Target band gap for YScAlN3 (Imm2) through adjustment of the pressure

For YScAlN3 (Imm2), we search for the pressure that brings the band gap to 0.42 eV within 0.01 eV. Each run is a PBEsol calculation in VASP 6.6.1. Only the settings 0, 4, 8 and 12 GPa can be computed, and the search is restricted to these values.

Our starting point is 0 GPa, which gives 0.46 eV. Because the first run already sat at the end of the range and came out too high, every remaining setting lies on one side of it. We therefore continued with 8 GPa and obtained 0.38 eV. Following a straight line through the last two runs leads to roughly 4.0 GPa. The closest available setting, 4 GPa, yields 0.42 eV. The result lies within the tolerance, which completes the search after three runs.